Setting the lattice parameter c of SiO2 (C2) through the pressure

The aim is to find the pressure at which SiO2 (C2) has a lattice parameter c of 4.778 Å, to within 0.010 Å. Calculations use PET-OMat-S+D3(BJ) in UPET 0.3.1. Only the settings 0, 2.5, 5 and 10 GPa can be used.

The search begins at 0 GPa, which gives 4.931 Å. The value so far is too high. Since pressure usually shortens the lattice parameters, the next setting is 5 GPa. It gives 4.784 Å. This is within the tolerance, so the search ends.